For Ni3PtGe4 (Pm), we want the biaxial strain in the (100) plane that gives a mean nearest-neighbour distance of 2.3694 Å within 0.0005 Å. Calculations with PBEsol in VASP settle this. Only the settings 0, +0.75, +1.5 and +2.25 % are available for runs.

Starting at 0 %, we get 2.3650 Å. Our value is too low. It is known that stretching a crystal usually moves its atoms apart. Following that, we try +0.75 % and obtain 2.3682 Å. The step helped but did not go far enough. At +1.5 %, further along, the result is 2.3708 Å. There is no setting that works here. The target of 2.3694 Å falls between the results for +0.75 % and +1.5 %, two neighbouring settings, and both miss it by more than the tolerance. +0.75 % is nearer, at 2.3682 Å. A straight-line estimate gives about +1.10 %.

The following table gives each of these runs in turn, from first to last.

| strain (%) | mean nearest-neighbour distance (Å) |
|---|---|
| 0 | 2.3650 |
| 0.75 | 2.3682 |
| 1.5 | 2.3708 |